# Tuning Cr4AlCuS8 (F-43m) to a target lattice parameter a by way of the pressure

The question is at which pressure the lattice parameter a of Cr4AlCuS8 (F-43m) comes to 9.62 Å, within 0.02 Å. It is settled by PBE calculations run in VASP 6.6.1. Possible settings: 0, 4, 8 and 12 GPa only.

The first run, at 0 GPa, gives 9.96 Å.

Pressure usually shortens the lattice parameters. With the current value too high, that points to 4 GPa, which gives 9.83 Å.

The last two runs give a linear estimate of about 10.5 GPa. Nearest available: 12 GPa, with 9.63 Å.

The search ends with this run, as the result lies within the tolerance.

All runs above, in order of execution:

```
pressure (GPa)  a (Å)
0                9.96
4                9.83
12               9.63
```